We used Quantum ESPRESSO with PBEsol to work out which share of Si replaced by Ge gave ZrHfCo4Si4 (Cmmm) a lattice parameter b of 9.822 Å, allowing 0.020 Å either way. Only the settings 0, 25, 50, 75 and 100 % are admissible for the calculations.

At 50 %, the starting point, the calculation gave 9.718 Å. The value was below the target, but a single point did not show the direction, so we tried 0 % next and got 9.549 Å. We drew a straight line through the last two points, which hit the target near 81 %. We ran at 75 %, the closest setting we had, and got 9.819 Å. That landed within the tolerance, which ended the search.

For reference, this is every run we made, listed in the order we made them.

```
share replaced (%)  b (Å)
50                  9.718
0                   9.549
75                  9.819
```